## Search among crystals that contain aluminium for a wanted band gap

The task was to find which of 16 crystals that contain aluminium had a band gap of 3.532 eV, within 0.200 eV. The band gap was calculated with GLLB-SC in GPAW for one candidate at a time. The geometries came from an earlier relaxation with r2SCAN.

The mean atomic mass of each candidate was already known and is listed below.

| candidate | mean atomic mass (u) |
|---|---|
| Mg3Zn3Al4N8 (C2) | 27.17 |
| Al2Ga3Sb5 (Imm2) | 87.19 |
| AlGa3P4 (P3m1) | 45.01 |
| Al3InN4 (Amm2) | 31.47 |
| Al3GaIn2As3P3 (Cm) | 58.17 |
| Al2GaN3 (P-3m1) | 27.62 |
| Al2GaInSe6 (Cm) | 71.23 |
| Al2GaP3 (I-4m2) | 36.10 |
| GaAlSb2 (R3m) | 85.06 |
| Al2InP3 (Pmm2) | 43.62 |
| ZnAl2SnN4 (Pm) | 36.76 |
| GaAlN2 (P-4m2) | 31.18 |
| Al3InP4 (Amm2) | 39.96 |
| Al2InAs2P (I-4m2) | 58.27 |
| HfAl2Ru (F-43m) | 83.38 |
| AlIn3As2P2 (Pmm2) | 72.90 |

We used a trend seen in earlier results for crystals that contain aluminium: a higher mean atomic mass mostly went with a smaller band gap. We started with AlIn3As2P2, which gave 1.310 eV. The value fell short of the target, so the search turned to a crystal with a lower mean atomic mass, Al2GaP3 at 36.10 u. The result was 2.726 eV. Because the last result was too low, Mg3Zn3Al4N8, with a lower mean atomic mass of 27.17 u, was calculated next and gave 3.366 eV. This was the crystal we had been looking for, and the search ended there.